# Biaxial strain in the (0001) plane as a control parameter for the band gap of AlInO3 (R-3c)

The target is a band gap of 1.69 eV for AlInO3 (R-3c), within 0.02 eV. The corresponding biaxial strain in the (0001) plane is located by a sequence of PBE calculations in Quantum ESPRESSO. Runs can be performed at -1, 0, +1 and +2 % and at no other settings.

The search begins at +1 %, where the value is 1.85 eV. As the result is too high and its dependence on the setting is not yet known, a second run follows at +2 %, which yields 1.68 eV. This value meets the target of 1.69 eV within the tolerance, and no further run is needed.